Adjusting share of In replaced by Al to reach a target lattice parameter c in In8Sb7As (Fmm2)

The aim is to find the share of In replaced by Al at which the lattice parameter c of In8Sb7As (Fmm2) reaches 12.262 Å, within 0.030 Å, using PET-OMAD-S calculations in UPET 0.3.1. Runs are possible only at the following settings: 0, 25, 50, 87.5 and 100 %.

At 50 %, the first result is 12.568 Å.

The result lies above the target. To find out which way to move, a second run is made at 25 %, giving 12.709 Å.

Next comes 100 %, on the other side, because the last step moved away from the target. The result is 12.178 Å.

From the last two runs, a straight line puts the target at about 88 %. Closest to that is 87.5 %, with a result of 12.263 Å.

This lies within the tolerance, so the search ends here.